At which strain along [1-100] under uniaxial stress does the mean nearest-neighbour distance of Nb4AlC3 (P6_3/mmc) come to 2.2867 Å, within 0.0006 Å? Calculations with PET-OMat-S in UPET 0.3.1 answer this. Calculations can be run only at the following settings: -1.5, -0.75, 0, +0.75 and +1.5 %.

A first run at +1.5 % gives 2.2937 Å.

So far the result is too high. It is known that stretching a crystal usually moves its atoms apart, and this points to +0.75 % as the next setting. That run gives 2.2935 Å.

The result moved toward the target but did not reach it. Continuing in the same direction, the run at 0 % gives 2.2934 Å.

That step was in the right direction but too short. We go further, to -1.5 %, which gives 2.2811 Å.

The straight line through the last two points crosses the target at about -0.82 %. Running at -0.75 %, the closest available setting, gives 2.2870 Å.

That result is close enough to 2.2867 Å, and the search stops.

The following table gives each run in turn, in the same order as the calculations were done.

| strain (%) | mean nearest-neighbour distance (Å) |
|---|---|
| 1.5 | 2.2937 |
| 0.75 | 2.2935 |
| 0 | 2.2934 |
| -1.5 | 2.2811 |
| -0.75 | 2.2870 |